Target mean nearest-neighbour distance: a search through crystals of four elements

The question is which of 14 crystals of four elements has a mean nearest-neighbour distance of 1.9968 Å, within 0.0200 Å. The mean nearest-neighbour distance is calculated with rigid-ion Morse in LAMMPS, one candidate at a time.

For each candidate, the mean atomic mass is already known. It is given below.

| candidate | structure | mean atomic mass (u) |
|---|---|---|
| Ca2ZrTiO6 | Fm-3m | 31.52 |
| TiZn4SiO8 | F-43m | 33.25 |
| Ba3SrSn2O8 | Amm2 | 61.79 |
| Sr2CaTi3O9 | P4/mmm | 33.53 |
| BaSrZr2O6 | Cmcm | 50.34 |
| CaMnSnO4 | Imma | 39.67 |
| Mg2GeSnO6 | C2/m | 33.59 |
| Mg2Ti3SnO10 | Cm | 29.43 |
| SrCaSn2O6 | I-42m | 46.11 |
| MgSiSnO5 | Amm2 | 31.39 |
| TiSiGe2O8 | Cmmm | 29.10 |
| SiGeSn6O16 | Pmmm | 44.54 |
| Mg4SiSnO8 | P3m1 | 26.57 |
| BaSc2TiO6 | Imm2 | 37.11 |

Guide for the search: earlier results for crystals of four elements. In these, the mean nearest-neighbour distance is mostly larger where the mean atomic mass is higher.

The search starts with Mg2Ti3SnO10. The calculated mean nearest-neighbour distance is 1.9100 Å. Since the value is too low, Mg2GeSnO6 follows. Its mean atomic mass of 33.59 u is higher. The calculation gives 1.9752 Å. The result falls short. The search moves to a higher mean atomic mass. The candidate is BaSc2TiO6, at 37.11 u. The result is 2.0082 Å. The tolerance is met. This crystal is the result of the search.